Finding the strain along [0001] under uniaxial stress that gives ScInN2 (P-3m1) a desired volume per atom

For ScInN2 (P-3m1), the strain along [0001] under uniaxial stress is sought at which its volume per atom comes to 12.13 Å³, within 0.02 Å³, by means of PBE calculations performed with Quantum ESPRESSO 7.5. Calculations are available only at -2.4, -1.2, 0, +1.2 and +2.4 %, so the answer can be given only in terms of these settings.

Starting at +2.4 %, the first run returns 12.40 Å³. It is established that stretching a crystal usually gives it more volume. As the value found up to this point is too high, the search continued at 0 %, where the calculation gave 12.21 Å³. A linear estimate from the two latest runs gives about −1.0 % for the target, and the nearest available setting, −1.2 %, produces 12.12 Å³. This lies within the tolerance of the target, and the search therefore ends here.